To find which of 15 crystals that contain beryllium reached a band gap of 1.0 eV, within 0.2 eV, candidates were calculated singly with PBEsol in VASP 6.6.1.

Previous calculations supplied the starting point, namely the formation energy of each candidate, listed here.

| candidate | structure | formation energy (eV/atom) |
|---|---|---|
| Be3Cd3SeS5 | P3m1 | −0.700 |
| ZnBeHgS3 | P3m1 | −0.596 |
| BePbAs2 | R3m | 0.085 |
| Be3HgSe2S2 | R3m | −0.649 |
| ZnBe | R-3m | 0.107 |
| TaBe2 | cubic Laves | −0.187 |
| BeCd2Te2Se | P3m1 | −0.297 |
| BeSO4 | I-4 | −1.958 |
| Be2SeS | I-42d | −0.942 |
| BaBe3O4 | P-62c | −2.793 |
| BeCd3O4 | I-42m | −1.414 |
| CsBe4P3 | P4/mmm | −0.384 |
| Ba2BeO3 | Cmce | −2.717 |
| Be2Cd4Te5Se | Pmm2 | −0.351 |
| Be12Co | I4/mmm | −0.035 |

Among crystals that contain beryllium, a higher formation energy had mostly gone together with a smaller band gap in earlier results. The search made use of this.

1. The calculation for BeSO4, the first candidate, gave 7.0 eV.
2. Since the value was above the target, ZnBe was tried next, with a higher formation energy of 0.107 eV/atom. The result was 0.0 eV.
3. A linear estimate from the last two results pointed to a formation energy of roughly −0.188 eV/atom. The closest candidate left was TaBe2 (−0.187 eV/atom), which gave 0.0 eV.
4. Since the value was below the target, Be3Cd3SeS5 was tried next, with a lower formation energy of −0.700 eV/atom. The result was 1.6 eV.
5. The last two points, on a straight line, placed the target at a formation energy of about −0.508 eV/atom. Among those left, ZnBeHgS3 with −0.596 eV/atom came closest. Its result was 0.9 eV.

This was the crystal in question, since its value lay within the tolerance of the target.